# Finding the biaxial strain in the (001) plane that gives GeO2 (rutile) a chosen density

At which biaxial strain in the (001) plane does GeO2 (rutile) have a density of 6.32 g/cm³, within 0.02 g/cm³? Calculations with SCAN in VASP 6.6.1 provide the answer. It is worth keeping in mind that the runs are limited to a fixed set of settings, namely -3.6, -2.4, -1.2 and 0 %.

The first run, at 0 %, gives 6.16 g/cm³. Our current result is too low. We know from physics that stretching a crystal usually lowers its density. This points to -2.4 % as the next setting, and the calculation gives 6.36 g/cm³.

With the target between the values at -2.4 % and 0 %, the next setting is -1.2 %, between the two, and the result is 6.26 g/cm³. At this point the target of 6.32 g/cm³ is bracketed by the neighbouring settings -2.4 % and -1.2 %, yet both results still miss the tolerance. The closest result belongs to -2.4 %, namely 6.36 g/cm³. If we join the two results by a straight line, it crosses the target at about -1.9 %.